Search of crystals of space group Cmmm for a given formation energy

Search across 12 crystals of space group Cmmm. Target formation energy: −0.27 eV/atom ± 0.06 eV/atom. Each candidate is run with PBEsol in SIESTA 5.4.2. Mean atomic mass is already known for all candidates:

| candidate | mean atomic mass (u) |
|---|---|
| ZrSi2O | 40.8 |
| PtSO | 81.0 |
| TiV | 49.4 |
| ZrV3N4 | 37.5 |
| RbKAl2F8 | 27.5 |
| In2CuAu | 122.5 |
| Cd3SnS4 | 73.0 |
| TiNb | 70.4 |
| Cr2S3O3 | 31.0 |
| FeSiGe | 52.2 |
| TiTa | 114.4 |
| Ba2CoCu2SeSO2 | 67.1 |

For crystals of space group Cmmm, a higher mean atomic mass has mostly gone with a higher formation energy in earlier results. That trend steers the selection.

Starting point Cd3SnS4, result −0.67 eV/atom.

The result is below target, so PtSO, with a higher mean atomic mass of 81.0 u, is next. It gives −0.29 eV/atom.

This crystal is the one the search was looking for.